**Screening crystals that contain phosphorus by maximum zone-centre phonon frequency without LO shift**

I look for a maximum zone-centre phonon frequency without LO shift of 118 cm⁻¹, within 8 cm⁻¹, among 12 crystals that contain phosphorus. The calculations are done with AM05 in SIESTA, one crystal at a time. For each candidate the bulk modulus is already available from earlier calculations. I list them here.

```
candidate           bulk modulus (GPa)
InP (wurtzite)                      64
InB3P4 (P-43m)                     122
In2SbP (P-4m2)                      49
Ta2SbPS2 (Cm)                       89
YP (rock salt)                      90
CsMg4As2P (P4/mmm)                  29
Al4AsP3 (P-4m2)                     80
GaIn4As4P (I-4m2)                   58
Al2SbP (P-4m2)                      65
In4Sb3P (P-43m)                     45
CsK2P (Heusler)                     17
Ga2SbP (P-4m2)                      61
```

For crystals that contain phosphorus, I know from earlier results that the maximum zone-centre phonon frequency without LO shift mostly rises with the bulk modulus. Where I need a higher maximum zone-centre phonon frequency without LO shift, I pick a candidate whose bulk modulus is higher.

My first choice is Ta2SbPS2, with a result of 393 cm⁻¹.

That is too high, so I turn to a crystal with a lower bulk modulus: CsMg4As2P, at 29 GPa. It gives 317 cm⁻¹.

Since the value lies above the target, I choose a crystal with a lower bulk modulus. This is CsK2P (17 GPa), which gives 124 cm⁻¹.

This is close enough to the target of 118 cm⁻¹, so I stop here with this crystal after three runs.